**Tuning the minimum direct gap of SrCa2P2O8 (R-3m) through the strain along [0001] under uniaxial stress**

Using VASP and r2SCAN+rVV10, we look for the strain along [0001] under uniaxial stress at which the calculated minimum direct gap of SrCa2P2O8 (R-3m) equals 6.051 eV, allowing a deviation of 0.006 eV. Keep in mind that runs are available only at 0, +1.2, +2.4 and +3.6 %, so the answer has to be one of these values.

A first run at 0 % gives a value of 6.169 eV. Since the first run already sat at an end of the range and came out too high, the search can only move the other way. +2.4 % gives 6.093 eV.

A linear estimate from the last two runs puts the target at roughly +3.7 %. The nearest setting available is +3.6 %, which gives 6.052 eV. Since the value now falls within the tolerance, no further runs are needed, and the search finishes after three runs.